Selecting one of the crystals that contain antimony by its mean nearest-neighbour distance

To find which of 16 crystals that contain antimony has a mean nearest-neighbour distance of 2.660 Å within 0.020 Å, candidates are calculated one at a time with PET-OMat-S in UPET 0.3.1. The candidates and their known mean atomic mass are as follows:

```
candidate      structure  mean atomic mass (u)
Li2BiSbS4           Pmma                  59.1
In3SbAs2           I-4m2                 102.7
In2SbP               R3m                  95.6
CrFeSb2            P-3m1                  87.8
K3Au3Sb2            R-3m                 119.0
NaLiSb2F12          R-3m                  31.3
Al4Sb3As           Pm-3m                  68.5
Ga4BiSbAsP            Cm                  89.4
In2SbAs               P1                 106.6
In5Sb3N2           I-4m2                  96.7
GaAg3Pd3Sb           R3m                 104.3
Al2In3Sb3P2         Imm2                  82.6
TaSbS2             P-6m2                  91.7
Al3In3Sb2AsP3       P31m                  69.7
Ta2AgSb3           P-4m2                 139.2
K2LiSbI6           Fm-3m                  96.8
```

Earlier results for crystals that contain antimony show that those with a higher mean atomic mass mostly have a larger mean nearest-neighbour distance. This guides the choice of the next candidate. The search starts with NaLiSb2F12, whose mean nearest-neighbour distance comes out as 1.951 Å. To bring the value up, a crystal with a higher mean atomic mass is chosen: In2SbP, at 95.6 u. It gives 2.659 Å. Since the value is within the tolerance, this crystal is the answer, and no further crystals need to be checked.